The goal is a minimum direct gap of 2.532 eV for LaScPbO4 (I4mm), within 0.010 eV, by adjusting the strain along [001] under uniaxial stress. The runs below were done with r2SCAN in VASP 6.6.1. Before these calculations, the structures had been relaxed with a different method, PBEsol. Of all the settings one might want, only -1.5, 0, +1.5 and +3 % can actually be computed.

The first calculation is at 0 % and yields 2.458 eV. Too low so far. To see which way the value moves, a second run at +1.5 % is needed, and it gives 2.374 eV. The linear estimate from the last two runs is about −1.3 %. The nearest setting I can use is −1.5 %, and it gives 2.539 eV. That is within tolerance of the target, so the search stops here.

Below is a summary of the runs discussed so far, listed in the order they were done.

\begin{tabular}{lr}
\hline
strain (\%) & minimum direct gap (eV) \\
\hline
0 & 2.458 \\
1.5 & 2.374 \\
-1.5 & 2.539 \\
\hline
\end{tabular}